**Using strain along [010] under uniaxial stress to adjust the volume per atom of Al2In2P3N (Pmm2)**

The goal is a volume per atom of 20.01 Å³ for Al2In2P3N (Pmm2), with a tolerance of 0.02 Å³. We vary the strain along [010] under uniaxial stress and calculate each case with PBEsol in VASP. Not every setting can be computed. The runs are limited to -3, -1.5, 0, +1.5 and +3 %.

A first calculation at 0 % gives 19.77 Å³. Here the result is too low. Since stretching a crystal usually gives it more volume, we can tell where to look rather than guess. The next run uses +3 %, and it yields 20.00 Å³. This is within the tolerance of the target, so the search ends after two runs.